MgSe (zinc blende): locating the biaxial strain in the (001) plane that yields a chosen median optical transition energy

For MgSe (zinc blende), the biaxial strain in the (001) plane is sought at which the median optical transition energy equals 5.335 eV to within 0.007 eV. The median optical transition energy is calculated with HSE06+BSE using VASP 6.6.1. The crystal structures were relaxed beforehand with HSE06. Only the settings -3, -1.5, 0, +1.5 and +3 % were available for the calculations.

The series began at 0 %, with a result of 5.288 eV.

As the value is too low and the direction is not yet known, a second point was calculated at -1.5 %. The result was 5.331 eV.

This result falls within the accepted tolerance around the target of 5.335 eV. No further setting was tested.